Among 11 crystals that contain germanium, one with a minimum direct gap of 0.748 eV, within 0.050 eV, is sought. Candidates are calculated one at a time with LAK in VASP. The crystal structures were relaxed beforehand with rev-vdW-DF2.

Each candidate comes with a known mean atomic mass:

| candidate | structure | mean atomic mass (u) |
|---|---|---|
| Ge3Sn5O8 | P4mm | 58.71 |
| GePbSeS | Pm | 97.72 |
| Ge3SnO4 | Pm | 50.07 |
| Ge4TeSe3 | Cmc2_1 | 81.88 |
| In2GeBi2S7 | P-3m1 | 78.72 |
| GeBi2Se4 | R3m | 115.21 |
| GaGe2SbS5 | P3m1 | 55.23 |
| GeSnO2 | P4mm | 55.83 |
| ZrGeSn2Se4S4 | P3m1 | 70.45 |
| GeSnSeS | Pm | 75.59 |
| YInGe2Te5 | P3m1 | 109.67 |

For crystals that contain germanium, earlier results show that the minimum direct gap is mostly smaller when the mean atomic mass is higher, so the next candidate is chosen with that in mind.

The search starts with GeBi2Se4, which gives 0.448 eV. That is too low, so a crystal with a lower mean atomic mass comes next: GePbSeS, with 97.72 u. It gives 0.718 eV. This crystal is the one that was looked for, so the search ends here.